Among 13 crystals of space group P3m1, the aim is to find one with an effective hole mass of 0.366 mₑ, within 0.010 mₑ. The effective hole mass is calculated with LDA in CP2K, one candidate at a time. Earlier calculations give the minimum direct gap of each candidate. The values are listed below.

```
candidate    minimum direct gap (eV)
ScAl2InAs4                      0.96
Mo2Se3S                         0.93
Zn3HgSeS3                       0.74
Zn4TeSe3                        0.45
Mg5HgS6                         1.23
MgCdSeS                         1.16
Pb2SeS                          0.85
Ga8Te2Se3S3                     0.47
ZnPbSe2                         1.16
ScAlIn2N4                       1.05
MgZnHgS3                        0.73
Al2AsP                          1.94
Zn3Cd3SeS5                      1.04
```

Earlier results for crystals of space group P3m1 show that a larger minimum direct gap mostly goes with a larger effective hole mass. This trend guides the choice of candidates. The search starts with Ga8Te2Se3S3, which gives 0.250 mₑ. The result is below the target. Moving to a larger minimum direct gap leads to MgZnHgS3, whose minimum direct gap is 0.73 eV. The calculation gives 0.304 mₑ. A straight line through the last two results puts the target at a minimum direct gap of about 1.03 eV. Of the remaining candidates, Zn3Cd3SeS5 comes nearest, with 1.04 eV. It gives 0.306 mₑ. The target lies above this value. The next crystal should have a larger minimum direct gap, and MgCdSeS, at 1.16 eV, is chosen. Its result is 0.360 mₑ. It meets the target of 0.366 mₑ within the tolerance. The search ends after four runs.